Which pressure gives Sr6TeCN2 (P4/mmm) a mean nearest-neighbour distance of 2.734 Å? A deviation of up to 0.009 Å is accepted. The mean nearest-neighbour distance is calculated with MACE-MPA-0 in MACE. The available settings are 0, 2, 4 and 6 GPa. No others can be computed.

A first calculation at 0 GPa gives 2.751 Å. So far the result is too high. We know that pressure usually brings the atoms closer together. That points to 4 GPa, which gives 2.671 Å.

The target is crossed somewhere between 0 GPa and 4 GPa. A run at 2 GPa gives 2.708 Å. Between 0 GPa and 2 GPa there is no further setting to try. Their results enclose 2.734 Å but lie outside the tolerance. 0 GPa comes closest, with 2.751 Å. Interpolating gives roughly 0.8 GPa.